The question addressed here is what biaxial strain in the (110) plane gives SiGe (zinc blende) a strain normal to the plane of -0.87 %, to within 0.08 %. Each step is a calculation with Tersoff, carried out in LAMMPS 22 Jul 2025. The available settings are limited to -1.6, -0.8, +0.8 and +1.6 %.

The first run, at -0.8 %, gives 0.42 %. The value so far is too high. Since a crystal that is stretched in a plane usually gets thinner across it, the next run used +0.8 %, which gave -0.42 %. A straight line through the last two runs reaches the target at about +1.66 %. The nearest available setting is +1.6 %, which gives -0.83 %. This meets the target within the tolerance, and the search finished after three runs.